Determination of the strain along [010] under uniaxial stress at which W2S3O3 (Cmm2) attains a specified volume per atom

The strain along [010] under uniaxial stress at which the volume per atom of W2S3O3 (Cmm2) reaches 22.81 Å³, within 0.03 Å³, is sought. It is determined by calculations with PBE+D3(BJ) in the unnamed code. Only the settings -1, -0.5, 0, +0.5 and +1 % can be used for runs.

At 0 %, a value of 22.45 Å³ is obtained.

As the result is too low and a single run does not indicate the direction, a second calculation is performed at +1 %, yielding 22.10 Å³.

A linear estimate from the last two results places the target near -1.03 %. The closest setting available is -1 %, which yields 22.80 Å³.

The result agrees with the target, 22.81 Å³, to within the tolerance. The search is therefore stopped.